Calculations with SevenNet-l3i5 in SevenNet determine the biaxial strain in the (001) plane that brings the maximum zone-centre phonon frequency without LO shift of LaAs (rock salt) to 108.5 cm⁻¹ within 1.0 cm⁻¹. Calculations can be run at 0, +1.5, +3 and +4.5 % and at no other settings.

At 0 %: 101.7 cm⁻¹. +3 % is tried next, as the first run, made at the outermost setting, came out too low and left settings on one side only. Result: 115.9 cm⁻¹.

A straight line through the last two results points to about +1.4 %. The nearest setting, +1.5 %, gives 108.9 cm⁻¹. That matches 108.5 cm⁻¹ within tolerance, and the search stops here, after three runs.

The runs described above, in order:

```
strain (%)  max. phonon at Γ, no LO shift (cm⁻¹)
0                                          101.7
3                                          115.9
1.5                                        108.9
```